Among 12 crystals of four elements, one with a formation energy of -1.54 eV/atom, within 0.08 eV/atom, is sought. Calculations use PBE in SIESTA, one candidate per run. Earlier calculations provide the following volumes per atom for the candidates.

| candidate | volume per atom (Å³) |
|---|---|
| RbCaInP2 (P-4m2) | 34.9 |
| AlGaIn2P4 (P3m1) | 24.0 |
| Ta2CuAgO6 (R32) | 11.9 |
| LiLaSnP2 (Pmmm) | 21.7 |
| LuAlGa2O6 (R3) | 10.6 |
| Zr2HfTaGe4 (Pmmm) | 18.8 |
| ZrHf5C2N4 (P-3m1) | 12.2 |
| Zr3HfC2N2 (Cm) | 12.6 |
| Cd4SiSnO8 (P2/m) | 12.3 |
| NaLiNb2O6 (R3) | 11.8 |
| La2CdPtGe2 (P-6m2) | 24.9 |
| Ti4Ta2CN (P-3m1) | 14.2 |

For crystals of four elements, earlier results link a larger volume per atom to a higher formation energy in most cases. This trend guides which candidate comes next.

Starting with RbCaInP2, the calculated formation energy is -0.61 eV/atom.

The result is above target. Next is La2CdPtGe2, with a smaller volume per atom of 24.9 Å³, giving -0.82 eV/atom.

Zr2HfTaGe4 follows, chosen for its smaller volume per atom of 18.8 Å³. Result: -0.43 eV/atom.

The rule of thumb fails for Zr2HfTaGe4: its result is further from the target. Factors besides volume per atom play a part. To bring the value down, LuAlGa2O6 (volume per atom 10.6 Å³, so smaller) is tried: -2.46 eV/atom.

A straight-line estimate gives a volume per atom of about 14.3 Å³. Of the remaining candidates, Ti4Ta2CN at 14.2 Å³ is nearest. Result: -0.73 eV/atom.

Estimating linearly, the target corresponds to a volume per atom of about 12.5 Å³. Zr3HfC2N2, at 12.6 Å³, is run next and gives -1.52 eV/atom.

Search complete: Zr3HfC2N2, with -1.52 eV/atom, after six runs.